**The density of Ga4TeSe3 (P3m1) as a function of biaxial strain in the (0001) plane**

We search for the biaxial strain in the (0001) plane that brings the density of Ga4TeSe3 (P3m1) to 5.09 g/cm³, with a tolerance of 0.01 g/cm³. Each run uses PBE+D3(BJ) in GPAW. The calculations can be set up for the following settings and no others: -0.5, 0, +0.5 and +1 %.

A first run at +0.5 % returns 5.13 g/cm³.

The value so far is too high. Since stretching a crystal usually lowers its density, the next run uses +1 %. It gives 5.10 g/cm³. The result lies within the tolerance, and the target of 5.09 g/cm³ is met after two runs.